For CdSe (zinc blende), the share of Se replaced by S giving a volume per atom of 26.08 Å³ (within 0.20 Å³) is determined by a series of PET-OMAD-S+D3(BJ) runs in UPET 0.3.1. Calculations are available for 0, 33.3, 66.7, 83.3 and 100 % only.

A first run at 66.7 % gives 25.05 Å³. The value is too low. Since one run does not show which way to go, a second run is made at 83.3 %, giving 24.54 Å³. From the last two runs, a straight line suggests about 33 %. The closest setting available is 33.3 %, which yields 26.12 Å³. With this, the tolerance is satisfied. In total, three runs were made.